Of 12 crystals that contain germanium, one with a mean nearest-neighbour distance of 2.66 Å, within 0.03 Å, is sought. Each candidate is calculated in turn with rSCAN in GPAW 26.7.0. The mean atomic mass of each candidate is already known:

```
candidate              mean atomic mass (u)
TiPdGe (half-Heusler)                    76
HfPdGe (half-Heusler)                   119
GeSiC2 (P3m1)                            31
Si3Ge (P-4m2)                            39
TiNiGe (half-Heusler)                    60
HfGeO4 (Cmmm)                            53
Si4Ge3C (P-43m)                          43
GeTe (rock salt)                        100
TiPtGe (half-Heusler)                   105
SiGe (Pmma)                              50
VWGe4 (Pmc2_1)                           88
SiGe2 (P3m1)                             58
```

Earlier results for crystals that contain germanium show that those with a higher mean atomic mass mostly have a larger mean nearest-neighbour distance. This guides the choice among the candidates.

1. The first candidate is SiGe. Its mean nearest-neighbour distance: 2.39 Å.
2. Since the last result is too low, the next candidate has a higher mean atomic mass: VWGe4, at 88 u, giving 2.57 Å.
3. A straight line through the last two results puts the target at a mean atomic mass of about 107 u. Nearest among those left: TiPtGe (105 u), which gives 2.57 Å.
4. Too low, so a crystal with a higher mean atomic mass is next: HfPdGe, with mean atomic mass 119 u. It gives 2.64 Å.

The target is 2.66 Å, and this crystal meets it. Total: four runs.